Calculations with PBEsol in FLEUR MaX-R8.1 are used to find the pressure for which Sr2TiSnO6 (Fm-3m) attains a minimum direct gap of 3.094 eV, to within 0.007 eV. The calculations were carried out on structures that had already been relaxed with PBE. The settings considered here are restricted to 0, 1.5, 3, 4.5 and 6 GPa.

At 0 GPa, a value of 3.056 eV is obtained. The first calculation used the setting at one end of the range and gave a value below the target. The search was accordingly restricted to the remaining side, where 3 GPa yielded 3.129 eV.

A straight line through the last two runs reaches the target at about 1.6 GPa. The nearest available setting, 1.5 GPa, gives 3.093 eV. With this value, the target of 3.094 eV is met within the tolerance, so the search was ended after three runs.

For reference, the runs discussed above are collected in the table below in the sequence in which they were carried out.

```
pressure (GPa)  minimum direct gap (eV)
0                                 3.056
3                                 3.129
1.5                               3.093
```